Mean nearest-neighbour distance of NiRuGe2 (Pmn2_1) as a function of biaxial strain in the (010) plane

At which biaxial strain in the (010) plane does the mean nearest-neighbour distance of NiRuGe2 (Pmn2_1) come to 2.3942 Å, within 0.0006 Å? Runs with PBEsol in VASP were made to find out. The set of settings was fixed in advance at -3, -2, -1 and 0 %, so runs could be made at these values only.

The first run, at 0 %, gave 2.3988 Å. Because stretching a crystal usually moves its atoms apart and the value so far was too high, the setting -1 % was tried next. It gave 2.3942 Å. The value lay within the tolerance, which ended the search.